Among 11 crystals that contain indium, a crystal with an elastic constant C12 of 71 GPa (tolerance 5 GPa) was sought. Each candidate was calculated in turn with SevenNet-0 in SevenNet.

Values of mean nearest-neighbour distance for all candidates, taken from previous calculations, were as follows.

| candidate | mean nearest-neighbour distance (Å) |
|---|---|
| AlInGeSnO6 (R3) | 1.9872 |
| Y3AlIn2N6 (P3m1) | 2.1518 |
| Mn6InSnC2 (P4/mmm) | 2.1195 |
| InP (zinc blende) | 2.5795 |
| InNiAg (P3m1) | 2.7010 |
| Zr3HfAlInN2 (P3m1) | 2.4576 |
| LiTi2InO6 (R3) | 1.9297 |
| Al2Ga3InSb6 (P3m1) | 2.7065 |
| In3TlAs4 (P3m1) | 2.6802 |
| InGe (zinc blende) | 2.6988 |
| YScAl2In2N6 (P3m1) | 2.2276 |

Previous results for crystals that contain indium had shown that a larger mean nearest-neighbour distance was mostly accompanied by a lower elastic constant C12, and the next pick was based on this.

The initial candidate, In3TlAs4, yielded an elastic constant C12 of 33 GPa.

To bring the value up, a smaller mean nearest-neighbour distance was needed. Zr3HfAlInN2, at 2.4576 Å, was calculated and returned 98 GPa.

Drawing a straight line through the last two points gave a mean nearest-neighbour distance of about 2.5501 Å. InP, with 2.5795 Å, was nearest among those left and yielded 40 GPa.

The search ended without a match. Based on the results so far and the rule that guided the search, the wanted crystal was expected to have a mean nearest-neighbour distance between 2.4576 Å and 2.5795 Å, but none of the untried candidates fell in that range. The closest result was that of Zr3HfAlInN2, at 98 GPa.